# On the shear strain between [001] and [110] required for a prescribed effective hole mass of Li4Br3Cl (Pm-3m)

We determine the shear strain between [001] and [110] at which the effective hole mass of Li4Br3Cl (Pm-3m) reaches 0.94 mₑ to within 0.01 mₑ, using PBE calculations performed with CP2K 2026.2. The available runs are restricted to settings of 0, +1.12, +2.25 and +3.38 %.

We begin at 0 %, which gives 1.17 mₑ.
A result that is too high at the outermost setting leaves only one direction open. The subsequent run therefore used +1.12 %, for which the value was 1.00 mₑ.
The direction was right but the step too small. A run at +3.38 %, further along, gives 0.94 mₑ.
This value lies within the tolerance, and the search therefore ends after three runs.

The following table summarises all runs in the order in which they were performed.

| strain (%) | hole mass (mₑ) |
|---|---|
| 0 | 1.17 |
| 1.12 | 1.00 |
| 3.38 | 0.94 |